**Search over biaxial strain in the (0001) plane for a specified density of WMoSeS3 (P3m1)**

The aim is to establish, by PBE+D3(BJ) calculations in GPAW, the biaxial strain in the (0001) plane at which the density of WMoSeS3 (P3m1) equals 6.759 g/cm³ to within 0.030 g/cm³. For this study, calculations are possible at -3, -1.5, 0, +1.5 and +3 % and at no other setting.

The initial run was made at 0 % and gave 7.035 g/cm³. It is known that stretching a crystal usually lowers its density. As the present value is too high, the next run uses +3 %, which returns 6.699 g/cm³. With the target bracketed by 0 % and +3 %, the next run was made at +1.5 %: 6.864 g/cm³. The bracketing settings +1.5 % and +3 % are neighbours, and neither brings the result within tolerance of the target, which is 6.759 g/cm³. Of the two, +3 % is closer, at 6.699 g/cm³. A linear fit between them meets the target at approximately +2.5 %.